Task: find the share of Pt replaced by Cu at which the volume per atom of Cd2Pt (antifluorite) reaches 20.32 Å³ within 0.08 Å³, using PBEsol calculations in the unnamed plane-wave code. Runs are possible only at 0, 25, 50, 75 and 100 %.

The first run, at 0 %, gives 21.11 Å³. With the extreme setting the value is too high, which leaves settings on one side only. 50 % comes next and gives 20.35 Å³. The target of 20.32 Å³ is met within the tolerance, and the search stops here.